**Finding the biaxial strain in the (001) plane that gives Li2AgSb (Cmcm) the wanted density**

Our question is this: which biaxial strain in the (001) plane brings the density of Li2AgSb (Cmcm) to 4.764 g/cm³, to within 0.009 g/cm³? To find out, we run calculations with r2SCAN in VASP. We can only run the calculations at the following settings: 0, +0.8, +1.6 and +2.4 %. Values in between are not available.

We start at 0 % and get 4.878 g/cm³. So far the value is too high. Here some physics helps: stretching a crystal usually lowers its density. Following that, we try +1.6 % and get 4.760 g/cm³. This result is within the tolerance, and we are done after two runs. For exactly 4.764 g/cm³, interpolation between the runs gives a setting of about +1.546 %.